Which biaxial strain in the (001) plane gives ZrMoC2 (P4/mmm) the wanted strain normal to the plane

The target is a strain normal to the plane of −0.306 % for ZrMoC2 (P4/mmm), within 0.060 %, and the setting to find is the biaxial strain in the (001) plane. The runs used PET-OMAD-S in UPET. We can only run the calculations at -1.5, -0.75, +0.75 and +1.5 %.

At −1.5 %, the first run gives 0.645 %. The value so far is too high. Since a crystal that is stretched in a plane usually gets thinner across it, the next run was +0.75 %, which gave −0.302 %. This meets the target of −0.306 % within the tolerance, and the search stops after two runs.